At what biaxial strain in the (0001) plane does the density of NbWCN (P3m1) reach 11.879 g/cm³, to within 0.020 g/cm³? This is answered with a series of PBEsol calculations in SIESTA 5.4.2. Calculations can be carried out only at 0, +0.75, +1.5 and +2.25 %, so any answer is restricted to these settings.

The first run, at +1.5 %, gives 11.604 g/cm³.

At this point the result is too low. It is known that stretching a crystal usually lowers its density, so the search moves to 0 %, obtaining 11.890 g/cm³.

As this falls within the tolerance, the search is complete after two runs.